At which biaxial strain in the (0001) plane does the minimum direct gap of AlGa2In3As3P3 (P31m) come to 0.31 eV, within 0.01 eV? Calculations with r2SCAN+D3(BJ) in the unnamed plane-wave code are used to answer this. Before the present calculations, each structure was relaxed with PBE. No runs can be made at settings other than -1, -0.5, 0, +0.5 and +1 %.

The first run, at 0 %, gives 0.33 eV.

The result lies above the target. With only one run the trend is unknown, so −1 % is tried next and gives 0.37 eV.

A linear estimate based on the last two runs gives roughly +0.50 %. The next run uses +0.5 %, nearest to that, and yields 0.31 eV.

The value falls inside the tolerance, which ends the search.